We are looking among 11 crystals of space group P4/mmm that contain oxygen for one with a volume per atom of 13.95 Å³, give or take 0.10 Å³. Each candidate is calculated separately with SevenNet-l3i5 in SevenNet. We already have the mean atomic mass of each candidate, shown below.

| candidate | mean atomic mass (u) |
|---|---|
| Sr2NbSnO6 | 48 |
| NbGaSn2O6 | 50 |
| Nb3SnPb2O9 | 64 |
| CsHf2InO6 | 70 |
| Sr2CaTi3O9 | 34 |
| KCeRu2O6 | 48 |
| Ba3CdP2O | 86 |
| SrZrTi2O6 | 37 |
| HfW2GeO8 | 62 |
| Sr2TiMnO6 | 37 |
| Ba2TiRuO6 | 52 |

In earlier results for crystals of space group P4/mmm that contain oxygen, the volume per atom was mostly larger where the mean atomic mass was higher. This tells us which candidate to try next.

First up is Sr2CaTi3O9, which gives 12.09 Å³. Too low, which points to a higher mean atomic mass. Sr2TiMnO6, at 37 u, gives 11.97 Å³. The result for Sr2TiMnO6 moved away from the target, against the rule of thumb, so mean atomic mass is not all that counts. We continue. Since that is too low, we choose Sr2NbSnO6, with a higher mean atomic mass of 48 u, and obtain 13.95 Å³. This is the crystal we were after, found after three runs.